# Tuning the in-plane Young's modulus of BP (single layer) through the share of B replaced by Al

For BP (single layer), we look for the share of B replaced by Al that brings the in-plane Young's modulus to 103 N/m, allowing a tolerance of 4 N/m. Each run is a PBEsol calculation in VASP. For this question, results are available only for 0, 25, 50, 75 and 100 %.

Our starting point is 0 %. There the result is 136 N/m.

Too high at the first, end-of-range setting. That leaves settings on one side only. The next, 50 %, gives 82 N/m.

By a linear estimate through the last two runs, the target lies near 31 %. The run at 25 %, the nearest available setting, gives 100 N/m.

Since this falls within the tolerance, the search ends after three runs.